Searching crystals of space group Cm for a chosen effective electron mass

The goal is an effective electron mass of 0.28 mₑ, with a tolerance of 0.01 mₑ, among 9 crystals of space group Cm. We work through them one by one with r2SCAN calculations in VASP. Before these calculations, the crystal structures had already been relaxed with PBE. The table below lists the minimum direct gap for every candidate, taken from earlier calculations.

| candidate | minimum direct gap (eV) |
|---|---|
| Al5SbAs3P3 | 1.308 |
| Al6PN5 | 1.130 |
| Al2Ga2InAs5 | 0.999 |
| HfIn2GeO7 | 2.976 |
| La2LuY3O9 | 4.246 |
| YGaIn2N4 | 0.866 |
| MgBe3O4 | 6.255 |
| Y2SiGeO7 | 4.993 |
| In2GeSnO7 | 2.204 |

The choice is guided by earlier results for crystals of space group Cm, in which a larger minimum direct gap mostly came with a larger effective electron mass.

1. Let's begin with Al5SbAs3P3. Its effective electron mass is 0.45 mₑ.
2. The value is above the target, so we move to YGaIn2N4, with its smaller minimum direct gap of 0.866 eV. It gives 0.12 mₑ.
3. Fitting a straight line through the last two results gives a minimum direct gap near 1.080 eV. We pick Al6PN5, at 1.130 eV, the nearest one left, and get 0.28 mₑ.

This result falls within the tolerance, which makes this crystal the one being looked for.